The question is which of 11 crystals of space group Pmn2_1 has a minimum optical phonon frequency of 67.71 cm⁻¹, within 4.00 cm⁻¹. I calculated candidates one at a time using PET-OMAD-S in UPET.

I collected the volume per atom of the candidates from earlier calculations in this table:

| candidate | volume per atom (Å³) |
|---|---|
| CdSO4 | 12.324 |
| B2PN | 8.522 |
| TiPdSi2 | 14.074 |
| FeSeS | 14.409 |
| InHO2 | 9.937 |
| BaSrCa2Sn2 | 35.099 |
| AgIrSi2 | 15.092 |
| ZrPtSi2 | 15.440 |
| CuAg2Sb | 17.297 |
| Ga2AsP | 21.341 |
| CuAg2Pb | 18.178 |

Earlier results for crystals of space group Pmn2_1 show that those with a larger volume per atom mostly have a lower minimum optical phonon frequency. I used this to guide the choice.

I started with AgIrSi2, which gives 76.76 cm⁻¹. To bring the value down I chose ZrPtSi2, with a larger volume per atom (15.440 Å³). It gives 101.64 cm⁻¹. For ZrPtSi2 the value went the wrong way despite its volume per atom. The rule of thumb does not hold every time, and I carried on. To bring the value down I chose Ga2AsP, with a larger volume per atom (21.341 Å³). It gives 67.78 cm⁻¹. That matches the target of 67.71 cm⁻¹ within the tolerance, so this crystal is the one, found after three runs.